For Ge2As2Te5 (P-3m1) I look for the pressure at which the lattice parameter c comes to 15.749 Å, within 0.030 Å, using LDA calculations in CP2K 2026.2. I can only run the calculation at 0, 1.5, 3 and 6 GPa, so I will restrict the search to these settings.

I begin at 0 GPa, which gives 16.433 Å. I have a value that is too high. Because pressure usually shortens the lattice parameters, the next setting to try is 1.5 GPa, and it yields 16.188 Å. If the value changed linearly, the target would be reached at about 4.2 GPa. The closest available setting is 3 GPa. It gives 15.990 Å. A linear estimate based on the last two runs points to about 4.8 GPa. At 6 GPa, the nearest available setting, the result is 15.747 Å. The result lies within the tolerance of the target, so I am done after four runs.

The next table gathers the runs described so far, listed in the order I ran them.

| pressure (GPa) | c (Å) |
|---|---|
| 0 | 16.433 |
| 1.5 | 16.188 |
| 3 | 15.990 |
| 6 | 15.747 |